## Crystals that contain germanium with a given longitudinal speed of sound

For 11 crystals that contain germanium, the question is which one has a longitudinal speed of sound of 5.4 km/s within 0.2 km/s. Runs use PET-MAD-S 1.6+D3(BJ) with UPET, one crystal at a time. Known mean nearest-neighbour distance of the candidates, from earlier calculations:

| candidate | structure | mean nearest-neighbour distance (Å) |
|---|---|---|
| Si4GeC5 | I-4m2 | 1.892 |
| Zn3Si2GeN6 | P31m | 1.791 |
| HfSi2Ge3N8 | C2 | 1.770 |
| Hf3Ge3N8 | C2 | 1.882 |
| SrLi2HfGe2 | P-62m | 2.736 |
| ZrZn4SiGeSnN8 | P1 | 1.885 |
| GeC | P3m1 | 1.971 |
| ZrPtGe | half-Heusler | 2.661 |
| Si3Ge3N8 | R3 | 1.756 |
| Ti2PdPtSiGe | P-4m2 | 2.526 |
| ZnGeN2 | R3m | 1.864 |

Earlier results for crystals that contain germanium show that those with a larger mean nearest-neighbour distance mostly have a lower longitudinal speed of sound. This trend guides the choice of candidates, and it applies only to crystals that contain germanium.

Starting with Zn3Si2GeN6, the calculated longitudinal speed of sound is 7.7 km/s. The result exceeds the target. Next is GeC, whose mean nearest-neighbour distance is larger at 1.971 Å, and it gives 8.0 km/s. The result for GeC moved away from the target, against the rule of thumb, so the mean nearest-neighbour distance is not all that counts. The search continues. The next candidate, Ti2PdPtSiGe, has a larger mean nearest-neighbour distance of 2.526 Å and gives 5.5 km/s. This crystal is the one sought, and the search ends after three runs.